Biaxial strain in the (0001) plane required for a target in-plane stress in HfTiS4 (P-3m1)

The biaxial strain in the (0001) plane at which the in-plane stress of HfTiS4 (P-3m1) reaches 3.15 GPa, within 0.30 GPa, is sought by calculations with PBE+D3(BJ) in VASP 6.6.1. No settings other than -2, -1, +1 and +2 % can be used for runs.

At −1 %, a value of −1.81 GPa is obtained in the first run. The value obtained so far is too low. Since more stretching needs more tensile stress, +2 % was run next, and 3.20 GPa was obtained. The tolerance is met, and the search is concluded after two runs. For exactly 3.15 GPa, interpolation between the runs indicates a setting of about +1.97 %.